This memo sets out a search for the pressure giving Ti3AlN (Pm-3m) a lattice parameter a of 4.130 Å within 0.002 Å, using PBEsol+U calculations in Quantum ESPRESSO 7.5. Calculations can only be run at the following settings: 0, 1.5, 3 and 6 GPa.

At 1.5 GPa the result is 4.116 Å. It is known that pressure usually shortens the lattice parameters. As the present value is too low, the next run uses 0 GPa, which returns 4.129 Å. That is close enough to the target, and the search stops at this point.